The question addressed is at which shear strain between [010] and [100] the mean nearest-neighbour distance of Zr3WSi5Ge3 (P2) reaches 2.612 Å, within 0.004 Å. This is answered by CHGNet 0.3.0 calculations in the chgnet package. The choice of setting is confined to 0, +2.25, +4.5 and +6.75 %, as runs cannot be performed anywhere else.

A first run was made at 0 %, giving 2.672 Å. The first run used an extreme setting and gave too high a value. The search can therefore proceed in one direction only, and +2.25 % is selected next. The result is 2.613 Å. The tolerance is met, so the search is ended here.